**Finding a target Young's modulus in crystals of three elements**

This search covers 12 crystals of three elements. The target is a Young's modulus of 290.96 GPa, within 10.00 GPa, and each candidate gets its own PET-MAD-S 1.6 run in UPET. Earlier calculations provide the following values of volume per atom for the candidates.

| candidate | volume per atom (Å³) |
|---|---|
| Hf4CN2 (I4/mmm) | 13.52 |
| Ga4SbP3 (P-43m) | 22.23 |
| SiGeSn6 (P-4m2) | 31.75 |
| Ge3Sn5C2 (Cm) | 22.74 |
| Y2AlN3 (P-3m1) | 12.52 |
| Ge2SnC3 (Cm) | 13.31 |
| In2AsP (I-42d) | 27.02 |
| Nb4AsP3 (Cm) | 16.37 |
| ZrNbN2 (P-3m1) | 11.47 |
| Mg3Te2Se (C2/m) | 24.32 |
| Ba3GeSe4 (Pm-3m) | 33.67 |
| V2Se8I (I422) | 26.93 |

For crystals of three elements, those with a larger volume per atom mostly have a lower Young's modulus. We use this to choose the next candidate.

First candidate: Nb4AsP3, with 243.03 GPa.

That falls short. A smaller volume per atom should help, so we take Ge2SnC3 with 13.31 Å³. It yields 295.22 GPa.

That is the crystal we were after. The search ends.